**Matching a wanted density within crystals that contain tellurium: a computational search**

We search 11 crystals that contain tellurium for one with a density of 6.31 g/cm³ (to within 0.20 g/cm³), calculating candidates one by one with rev-vdW-DF2 in VASP.

The mean atomic mass is already known for each candidate and is listed below.

```
candidate    structure  mean atomic mass (u)
Ge2SnSb2Te6        R3m                   116
W4Te7Se             Pm                   142
W4Te3Se5          P3m1                   126
SnPb2Sb2Te6        R3m                   140
PtTe              R-3m                   161
Zr3MoTe4Se4       P3m1                   100
ReMoTe2S2        P-6m2                   100
W2TeSe3         Pmn2_1                   122
ZrHf2TeSe4S         Cm                   103
SnPbTe2           Amm2                   145
Ta2Te           P4/nmm                   163
```

Earlier results for crystals that contain tellurium show that those with a higher mean atomic mass mostly have a higher density, which guides our choice among them.

The first candidate is SnPbTe2, with a density of 7.34 g/cm³. To bring the value down, the search moves to a lower mean atomic mass and takes SnPb2Sb2Te6 (140 u), which gives 6.90 g/cm³. A linear estimate from the last two points suggests a mean atomic mass near 133 u. Of those left, W4Te3Se5, at 126 u, comes closest and yields 9.30 g/cm³. For W4Te3Se5, the value went the wrong way despite its mean atomic mass, which shows that other factors matter too. The search goes on. To bring the value down, the search moves to a lower mean atomic mass and takes Zr3MoTe4Se4 (100 u), which gives 6.29 g/cm³. This crystal fits the search, and no further candidates need to be checked.